### Looking through crystals that contain arsenic for the right band gap

Among 12 crystals that contain arsenic, I'm looking for one whose band gap comes to 4.270 eV, within 0.060 eV. Method: revTPSS in VASP, one candidate per run. The crystal structures were relaxed with r2SCAN beforehand.

Here is the known mean atomic mass for every candidate:

```
candidate   structure  mean atomic mass (u)
KCa4AsO3        P-6m2                  35.8
GaIn2SbAs2       Imm2                  95.2
TaNbAsP          Pmm2                  94.9
NbAs2            Pa-3                  80.9
Ga3SbAs2        I-4m2                  80.1
Ca3As2O8         R-3m                  30.6
B3SbAs2          P3m1                  50.7
AlIn5As5P          Pm                  83.9
SrPd2As2       I4/mmm                  90.1
Ga4In4As7P         Pm                  80.8
KSnAs          P6_3mc                  77.6
MoAs2            C2/m                  81.9
```

The choice leans on earlier results for crystals that contain arsenic, where a higher mean atomic mass has mostly meant a smaller band gap. Starting with GaIn2SbAs2, the calculated band gap is 0.000 eV. That's too low, so next is a crystal with a lower mean atomic mass: KCa4AsO3, at 35.8 u. It gives 1.440 eV. Too low. Going to a lower mean atomic mass, I picked Ca3As2O8 (30.6 u), which gives 4.294 eV. So this crystal is the one, and no further candidates need checking.